**Adjusting strain along [110] under uniaxial stress to reach a target uniaxial stress in Mg2SeS (P-4m2)**

At which strain along [110] under uniaxial stress does the uniaxial stress of Mg2SeS (P-4m2) reach -0.264 GPa, within 0.030 GPa? Calculations with PBEsol in VASP answer the question. Calculations are available only at -1, -0.5, +0.5 and +1 %.

The first run, at -0.5 %, gives -0.127 GPa. The value found up to this point is too high. More stretching needs more tensile stress, so the search moves to -1 %, where the result is -0.247 GPa. That is close enough to the target of -0.264 GPa, and the search stops here.